### Finding the biaxial strain in the (001) plane that gives Si5Ge3 (Pmm2) the wanted mean nearest-neighbour distance

The question is simple to state: what biaxial strain in the (001) plane gives Si5Ge3 (Pmm2) a mean nearest-neighbour distance of 2.405 Å, to within 0.001 Å? Calculations with Tersoff in LAMMPS provide the answer. I can only run the calculation at the following settings: 0, +1, +2 and +3 %.

I start with a run at 0 % and obtain 2.378 Å. My result is too low at this point. Since stretching a crystal usually moves its atoms apart, the next setting should be +2 %. It gives 2.396 Å. Fitting a straight line through the two latest runs, I estimate +3.0 %. At +3 %, the closest setting available, the value is 2.405 Å. That is close enough to the target of 2.405 Å, and I stop after three runs.

For reference, here are all the runs from this section, in the order I carried them out.

```
strain (%)  mean nearest-neighbour distance (Å)
0                                         2.378
2                                         2.396
3                                         2.405
```